Using CHGNet 0.3.0 in the chgnet package, runs on FeNi (P4/mmm) are made at several values of biaxial strain in the (001) plane until the strain normal to the plane comes to 1.218 %, within 0.100 %. No settings other than -1, -0.5, +0.5 and +1 % could be computed in this series.

Starting at -0.5 %, the calculation yielded 0.669 %.

Since the value so far is too low and a crystal that is stretched in a plane usually gets thinner across it, the search continued with -1 %. This run gave 1.266 %.

The result agrees with the target of 1.218 % within the tolerance, so no further runs are needed. The search took two runs.